An ionisation energy of 8.15 eV, within 0.10 eV, was sought among 11 films that contain germanium by calculating one candidate at a time with revTPSS in VASP. The crystal structures had previously been relaxed with PBEsol.

The candidates are listed below together with their band gap, as determined in earlier calculations.

<table>
<tr><th>candidate</th><th>crystal structure</th><th>film</th><th>band gap (eV)</th></tr>
<tr><td>GeSnO4(100)</td><td>–</td><td>10 Å, O at the surface</td><td>0.80</td></tr>
<tr><td>Ge5Te2Se2S(010)</td><td>Cm</td><td>4.0 Å</td><td>0.96</td></tr>
<tr><td>GeC(10-10)</td><td>wurtzite</td><td>14.0 Å, H-capped</td><td>2.43</td></tr>
<tr><td>GeO2(0001)</td><td>P3_121</td><td>9.5 Å</td><td>3.81</td></tr>
<tr><td>Si2GeN4(010)</td><td>P2_1/m</td><td>4.5 Å</td><td>0.85</td></tr>
<tr><td>SiGeO4(110)</td><td>C222_1</td><td>10.0 Å</td><td>3.98</td></tr>
<tr><td>Ge2TeS(11-20)</td><td>R3m</td><td>8.0 Å</td><td>0.75</td></tr>
<tr><td>Sc2GeTe2Se2(100)</td><td>Imm2</td><td>8.4 Å</td><td>0.42</td></tr>
<tr><td>GePbSeS(100)</td><td>Pmn2_1</td><td>6.1 Å</td><td>0.45</td></tr>
<tr><td>SiGe(110)</td><td>zinc blende</td><td>5.9 Å, H-capped</td><td>1.52</td></tr>
<tr><td>GeSn2Te2Se(11-20)</td><td>P3m1</td><td>6.4 Å</td><td>0.32</td></tr>
</table>

For films that contain germanium, earlier results indicate that the ionisation energy is mostly higher where the band gap is larger. This was taken into account when the candidates were chosen. The first candidate is Ge2TeS(11-20), whose ionisation energy was calculated as 4.80 eV. As the value fell short of the target, SiGeO4(110), whose band gap is larger at 3.98 eV, was calculated next and gave 8.11 eV. Since the result corresponds to the target of 8.15 eV, this crystal was taken as the one sought.